## Screening crystals of space group Pmmm for a target maximum zone-centre phonon frequency without LO shift

Which of 10 crystals of space group Pmmm has a maximum zone-centre phonon frequency without LO shift of 633.9 cm⁻¹, within 20.0 cm⁻¹? We calculate the maximum zone-centre phonon frequency without LO shift with MACE-MPA-0 in MACE, one candidate at a time.

Earlier calculations give the mean nearest-neighbour distance of each candidate, listed in the table below.

\begin{tabular}{lr}
\hline
candidate & mean nearest-neighbour distance (Å) \\
\hline
Ti3WSi4 & 2.56 \\
TiIr2RuO8 & 1.99 \\
ZrTa7Si8 & 2.59 \\
Cd2Pb2Te3Se & 3.09 \\
Al7Pt & 2.76 \\
NbCoCuAg & 2.59 \\
Fe3Co3Pt2 & 2.60 \\
ScVB4 & 1.95 \\
TaRu2W & 2.75 \\
CoNi2Pt & 2.51 \\
\hline
\end{tabular}

Among crystals of space group Pmmm, earlier results show the maximum zone-centre phonon frequency without LO shift mostly falling as the mean nearest-neighbour distance rises: a larger mean nearest-neighbour distance usually means a lower maximum zone-centre phonon frequency without LO shift. This guides the search.

We start with CoNi2Pt. Its maximum zone-centre phonon frequency without LO shift is 232.8 cm⁻¹.

We need a higher result, which points to a smaller mean nearest-neighbour distance. ScVB4, with 1.95 Å, gives 910.8 cm⁻¹.

The value is too high, so we choose TiIr2RuO8, which has a larger mean nearest-neighbour distance of 1.99 Å. The calculation gives 673.8 cm⁻¹.

This is where the search stops without a match. Going by the results so far and the rule we used to pick candidates, the crystal we want should have a mean nearest-neighbour distance between 1.99 Å and 2.51 Å. None of the untried candidates falls in that window. The closest we got was TiIr2RuO8, with 673.8 cm⁻¹.